We want the biaxial strain in the (001) plane at which Zr2FeBiTe2 (P-4m2) has a density of 8.68 g/cm³, with a tolerance of 0.02 g/cm³. Each run is a MACE-MPA-0 calculation in MACE 0.3.16. For this question, the set of allowed settings is fixed: -3, -1.5, 0, +1.5 and +3 %.

Starting at 0 %, the calculation gives 8.46 g/cm³. At this point the result is too low. It is known that stretching a crystal usually lowers its density. Applying this, the next setting is -1.5 %, and the run gives 8.58 g/cm³. The linear estimate from the last two runs is about -2.8 %. At -3 %, the nearest available setting, the result is 8.67 g/cm³. The result meets the target of 8.68 g/cm³ within the tolerance. The search stops here.